## Tuning the lattice parameter c of LaTi2BiO6 (P4/mmm) by pressure

Target: a lattice parameter c of 7.959 Å ± 0.008 Å for LaTi2BiO6 (P4/mmm). Parameter varied: pressure. Method: LAK, VASP. The protocol allows calculations at 0, 4, 8 and 12 GPa and at no intermediate or further settings.

The first run is made at 4 GPa and gives 8.012 Å. At this stage the result is too high, and pressure usually shortens the lattice parameters. Setting 8 GPa is therefore run next. It gives 7.958 Å. The result agrees with the target of 7.959 Å to within the tolerance, so the search is complete after two runs. Interpolated between neighbouring runs, exactly 7.959 Å falls at about 7.93 GPa.